Using GPAW with r2SCAN, several runs were made to find the pressure at which ZrNbV2Si4 (Pmm2) has a lattice parameter a of 3.5263 Å, allowing a difference of 0.0020 Å. Only a fixed set of settings is available for the runs, namely 0, 4, 8 and 12 GPa.

The first run, at 4 GPa, gives 3.5401 Å. At this stage the value is too high. Since pressure usually shortens the lattice parameters, the search moved to 12 GPa, and the calculation there gave 3.5121 Å. The last two results suggest, using a straight line, that the target lies at about 7.9 GPa. The run at 8 GPa, the nearest available setting, gives 3.5255 Å. Since this lies within the tolerance, no further runs are needed.